Shear strain between [100] and [001] as a control on the mean nearest-neighbour distance of NiPdPt2Si2Ge2 (Pm)

This section traces a search for the shear strain between [100] and [001] at which the mean nearest-neighbour distance of NiPdPt2Si2Ge2 (Pm) equals 2.3988 Å, within 0.0004 Å, based on PBEsol calculations performed in VASP 6.6.1. No settings other than 0, +2.25, +4.5 and +6.75 % were considered in the runs.

At 0 %, the initial run returns 2.4005 Å.

With the extreme setting already giving too high a value, the search can only proceed in one direction. The next run therefore uses +4.5 %, and the value it gives is 2.3973 Å.

Fitting a straight line to the last two results gives an estimate of about +2.4 %. The nearest available choice is +2.25 %, where the calculation returns 2.3989 Å.

The value falls within the tolerance, and the search stops here, having used three runs.